Which pressure puts the minimum optical phonon frequency of HfO2 (P4_2/nmc) at 113.8 cm⁻¹, allowing 0.6 cm⁻¹ either way? Runs with LDA in Quantum ESPRESSO provide the answer. The calculations could be run only at 0, 3, 6, 9 and 12 GPa.

A first run at 0 GPa returns 110.1 cm⁻¹. The first run sat at one end of the range of settings, and its result came out too low. That leaves settings on one side only. The next run, at 3 GPa, gives 113.7 cm⁻¹. It lies within the tolerance of the target. No further run is needed.